This memo tracks a search: for Ga4Te2SeS (sheet), what share of Ga replaced by Ge brings the distance to the site's neighbours to 2.602 Å within 0.004 Å? Each run uses PBEsol in GPAW. The settings available for runs are 0, 6.25, 12.5 and 25 %, and only those.

At 12.5 %, the first result is 2.587 Å.
This falls short of the target, but from one run the direction is unclear. A run at 0 % gives 2.520 Å.
That was the wrong direction, so the following run is at 25 % instead. It gives 2.601 Å.
Close enough to the target of 2.602 Å, so we are done after three runs.